Screening crystals of space group R3m that contain lead for a given Young's modulus

The aim is to find which of 10 crystals of space group R3m that contain lead has a Young's modulus of 46 GPa, to within 10 GPa. The Young's modulus is calculated for one candidate at a time with PET-OMat-S in UPET. The volume per atom of each candidate is known from earlier calculations and is listed below.

| candidate | volume per atom (Å³) |
|---|---|
| Si7Ge2Pb | 22.77 |
| Li2MgGe2Pb | 22.45 |
| Si4Pb | 24.03 |
| Si8PbC | 19.96 |
| Si3GePbC5 | 12.29 |
| CdPb4Te4S | 32.29 |
| GePbTeS | 28.18 |
| Ge4PbC5 | 13.45 |
| Si4PbC5 | 11.92 |
| Si4Ge5Pb | 23.87 |

Previous results show a tendency, within crystals of space group R3m that contain lead, for a larger volume per atom to go with a lower Young's modulus. This informs the order in which candidates are examined. Si7Ge2Pb is taken first, and its Young's modulus is 98 GPa. This is too high, so a crystal with a larger volume per atom comes next: Si4Pb, whose volume per atom is 24.03 Å³. It gives 87 GPa. Linear estimate from the last two results: volume per atom about 28.73 Å³. Closest remaining candidate: GePbTeS, at 28.18 Å³. Result: 41 GPa. This crystal is therefore the one being looked for.